TiSiC2 (R3m), basal-plane lattice thermal conductivity at 300 K. Want 130.7 W/(m K), within 0.1 W/(m K). Will scan biaxial strain in the (0001) plane. PBEsol calculations in VASP. The available settings are -1, 0, +1 and +2 %. Nothing in between can be run.

Run 1, at +2 %, gives 115.5 W/(m K). The first run used the setting at one end of the range. Its value was too low. Only settings on one side are left, so +1 % is next. It gives 124.5 W/(m K). By a straight line through the last two points, the target lies at about +0.3 %. The run at 0 %, the closest setting available, gives 130.4 W/(m K). Right direction, not far enough. Next: −1 %. It gives 130.7 W/(m K). This meets the target of 130.7 W/(m K). Done after four runs.